### Screening crystals that contain titanium for a target density

The aim is to find, among 10 crystals that contain titanium, a crystal whose density is 7.6 g/cm³ to within 0.2 g/cm³. Candidates are calculated one after another using MACE-MPA-0 in MACE. Each candidate is listed below together with its known mean atomic mass.

```
candidate          structure  mean atomic mass (u)
MgTiO3      cubic perovskite                  24.0
SrTiSnPbO6               R3m                  55.7
TiSiGe                  C2/c                  49.5
ZrHf2TiO8                 Pm                  52.0
Ba3Hf2TiO9             P-3m1                  64.1
Sr2TiReO6              Fm-3m                  50.5
TiSi5N8                  I-4                  21.5
Ti3Au             Cu3Au type                  85.1
TiGeO4                  Pnc2                  30.7
TiVSi2                  Pmm2                  38.7
```

The selection is guided by a trend seen in earlier results for crystals that contain titanium: those with a higher mean atomic mass tend to have a higher density.

The search starts with TiVSi2, and the result is 4.7 g/cm³. The result is too low, so a crystal with a higher mean atomic mass is taken next: Ba3Hf2TiO9, with a mean atomic mass of 64.1 u. It gives 7.5 g/cm³. With this result inside the tolerance, the crystal is identified and the search stops.